Selecting from crystals that contain boron by effective hole mass

The question is which of 8 crystals that contain boron reaches an effective hole mass of 0.249 mₑ, with a tolerance of 0.030 mₑ. Candidates are calculated individually with PBEsol in FLEUR. The calculations use geometries relaxed earlier with PBE.

The table lists the band gap of each candidate, taken from earlier calculations.

```
candidate,band gap (eV)
BN (wurtzite),5.0
AlB3N4 (P3m1),3.4
BAs (zinc blende),1.1
B4PN3 (P-43m),1.6
InBN2 (P3m1),0.8
ScBN2 (P3m1),2.0
B4P3N (P-43m),0.5
BP (wurtzite),0.9
```

To steer the search, the trend from earlier results for crystals that contain boron is used. Where the band gap is larger, the effective hole mass is mostly larger as well.

Starting with InBN2, the result is 0.342 mₑ. The result is too high, so the next candidate has a smaller band gap: B4P3N, at 0.5 eV. It gives 0.273 mₑ. After two runs, B4P3N gives 0.273 mₑ and meets the target.